Finding the biaxial strain in the (100) plane that gives BaZrS3 (Pnma) a chosen density

The question is which biaxial strain in the (100) plane brings the density of BaZrS3 (Pnma) to 4.51 g/cm³, within 0.01 g/cm³. Calculations with PET-OMAD-S in UPET 0.3.1 answer it. Runs are possible only at 0, +1, +2 and +3 %.

The first run, at 0 %, gives 4.55 g/cm³. So far the result is too high. Since stretching a crystal usually lowers its density, the next setting is +2 %. It gave 4.48 g/cm³.

Fitting a straight line to the last two points puts the target at about +1.1 %. The run at +1 %, the nearest option, gives 4.52 g/cm³. This matches the target within the tolerance. The search ends here.